Our question: at what strain along [001] under uniaxial stress does the volume per atom of C (diamond) reach 5.71 Å³, within 0.01 Å³? We answer it with PBEsol calculations in VASP. Our choice is limited to -1, 0, +1 and +2 %. Any other setting is outside what we can compute.

Our starting point is 0 %. There the value is 5.62 Å³.

So far the value is too low. Since stretching a crystal usually gives it more volume, the search moves to +1 %. That run gives 5.67 Å³.

Fit a straight line to the last two points. The target falls at roughly +1.8 %. So we run at +2 %, the nearest setting. We get 5.71 Å³.

This is within the tolerance, and the search ends. In total we made three runs.

All runs are collected in the following table. They appear in the order in which they were done.

| strain (%) | volume per atom (Å³) |
|---|---|
| 0 | 5.62 |
| 1 | 5.67 |
| 2 | 5.71 |